At which biaxial strain in the (001) plane does the density of AlGa2P3 (I-4m2) reach 3.624 g/cm³? We allow a tolerance of 0.005 g/cm³ and find the answer with PET-MAD-S 1.6 calculations in UPET 0.3.1. To answer this, we work with a short list of settings: -2.4, -1.6, -0.8 and 0 %. No other settings can be used for the runs.

To start, we run the calculation at 0 %. It gives 3.530 g/cm³. The value so far is too low. We know that stretching a crystal usually lowers its density, so the next setting should lie on the side this points to. We try -1.6 %, which gives 3.593 g/cm³. A linear estimate from the last two runs puts the target at about -2.39 %. The nearest setting we can use is -2.4 %, which gives 3.626 g/cm³. That result lies within the tolerance, and we can stop here. The search took three runs.